**Which pressure gives TaNbC2 (P-6m2) the density we want?**

Calculations with HSE06, run in VASP, are used here to find the pressure that brings the density of TaNbC2 (P-6m2) to 11.41 g/cm³ within 0.03 g/cm³. Runs are possible at 0, 5, 10 and 20 GPa, and at no other settings.

Starting at 0 GPa, the calculation gives 11.27 g/cm³. The result so far is too low, and physics points the way: pressure raises the density. Moving accordingly to 5 GPa gives 11.43 g/cm³. That meets the target within the tolerance, so no further runs are needed.